Target: a volume per atom of 10.745 Å³ within 0.400 Å³. Candidates: 11 crystals that contain oxygen. Calculations: SevenNet-l3i5+D3(BJ), SevenNet, one at a time. Candidates and their known mean atomic mass:

| candidate | mean atomic mass (u) |
|---|---|
| NbNO (P2_1/c) | 40.97 |
| ZrSi3O8 (P3m1) | 25.29 |
| Ca2TaGaO6 (I4/m) | 42.68 |
| ZrHf2TiO8 (P-42m) | 52.01 |
| MgCd7O8 (R3m) | 58.70 |
| SnSiO4 (Cmmm) | 35.13 |
| ZrHfO4 (P-4m2) | 55.62 |
| Li8HfO6 (R-3) | 22.00 |
| Sb2Te2O (C2/m) | 102.94 |
| Sr2ZrHfO6 (P4/mmm) | 54.09 |
| SrZrO3 (Pnma) | 45.37 |

The choice is guided by earlier results for crystals that contain oxygen, in which those with a higher mean atomic mass mostly also have a larger volume per atom.

The first candidate is SnSiO4. Its volume per atom: 9.973 Å³.

Below the target, so the choice moves to a higher mean atomic mass. NbNO (40.97 u) gives 10.905 Å³.

This meets the target of 10.745 Å³, so the search ends with this crystal.